The question is which of 14 crystals that contain phosphorus has a mean nearest-neighbour distance of 2.697 Å, within 0.030 Å. I calculated the mean nearest-neighbour distance one candidate at a time with vdW-DF-cx in SIESTA 5.4.2.

The mean atomic mass is already known for every candidate, as listed below.

| candidate | structure | mean atomic mass (u) |
|---|---|---|
| BeSiP2 | R3m | 24.76 |
| Y2AsPSe8 | I-4m2 | 76.29 |
| Al2PN | R3m | 24.74 |
| Cd2Ge2AsP3 | C2 | 67.24 |
| K3P | P6_3/mmc | 37.07 |
| SrCd2SbP | P3m1 | 93.03 |
| VP2 | P6/mmm | 37.63 |
| Mg3Sb2P4 | P-43m | 48.93 |
| InP | wurtzite | 72.90 |
| PHF2 | P2_12_12_1 | 17.49 |
| Ga4Sb3P | Amm2 | 84.39 |
| In5P3N2 | Imm2 | 69.50 |
| NbPI | P-6m2 | 83.59 |
| Li3P | P6_3/mmc | 12.95 |

I chose the next candidate using a trend from earlier results: for crystals that contain phosphorus, a higher mean atomic mass mostly means a larger mean nearest-neighbour distance.

1. I started with Cd2Ge2AsP3, which gives 2.424 Å.
2. To bring the value up, NbPI is chosen for its higher mean atomic mass (83.59 u). Result: 2.680 Å.

So this crystal is the answer, after two runs.